## Which of the crystals with the antifluorite structure has the wanted transverse speed of sound

The question is which of 15 crystals with the antifluorite structure has a transverse speed of sound of 1.38 km/s, within 0.10 km/s. I calculated the transverse speed of sound with MACE-MPA-0 in MACE 0.3.16, one candidate at a time. The table lists the mean atomic mass of each candidate, which was known beforehand:

\begin{tabular}{lr}
\hline
candidate & mean atomic mass (u) \\
\hline
Ga2Pt & 111.51 \\
Mg2Ge & 40.41 \\
Cd2Pt & 139.97 \\
Mg2Sn & 55.77 \\
Co2B & 42.89 \\
Co2P & 49.61 \\
Ir2Sb & 168.73 \\
Al2Pt & 83.01 \\
Ir2P & 138.47 \\
Li2Te & 47.16 \\
Mg2Si & 25.56 \\
Mg2Pt & 81.23 \\
Rh2As & 93.58 \\
Al2Ir & 82.06 \\
Rh2Bi & 138.27 \\
\hline
\end{tabular}

What helps here is that, in earlier results for crystals with the antifluorite structure, a higher mean atomic mass has mostly come with a lower transverse speed of sound. So the mean atomic mass can guide which one to check. Cd2Pt comes first, at 1.17 km/s. The value falls short, so the search moves to a lower mean atomic mass. Rh2Bi, with 138.27 u, comes out at 1.34 km/s. It's within the tolerance, so this is the one. Total: two runs.